The search is for a crystal among 11 crystals that contain oxygen whose band gap is 2.9 eV, within 0.3 eV. Candidates are calculated one at a time with r2SCAN+D3(BJ) in VASP 6.6.1. Relaxation of the crystal structures had been done with r2SCAN before the present calculations.

The search can draw on the mean atomic mass of each candidate, already known and given in the table below.

\begin{tabular}{lr}
\hline
candidate & mean atomic mass (u) \\
\hline
Hg2O (Pn-3m) & 139.1 \\
Al2SiO5 (C2/c) & 20.3 \\
SrCaSn2O6 (Imm2) & 46.1 \\
SnO2 (P6\_3/mmc) & 50.2 \\
MgCu3O4 (Pm-3m) & 34.9 \\
MgZn4O5 (R-3m) & 36.6 \\
MgZnO2 (P3m1) & 30.4 \\
NaSbO3 (R-3) & 38.5 \\
SnO2 (rutile) & 50.2 \\
ZnSnO2 (R3m) & 54.0 \\
Al2SiO5 (Cmcm) & 20.3 \\
\hline
\end{tabular}

For crystals that contain oxygen, previous results indicate that the band gap is mostly smaller where the mean atomic mass is higher. The search uses this to select candidates. First, Al2SiO5 (C2/c) is calculated. Its band gap comes out as 6.9 eV. Too high a result calls for a higher mean atomic mass. The choice falls on SnO2 (P6_3/mmc), whose mean atomic mass is 50.2 u, and it gives 2.3 eV. A linear estimate from the last two results places the target near a mean atomic mass of 46.3 u. The closest remaining candidate is SrCaSn2O6, at 46.1 u, which yields 2.7 eV. The value matches 2.9 eV within the tolerance, so this is the crystal sought.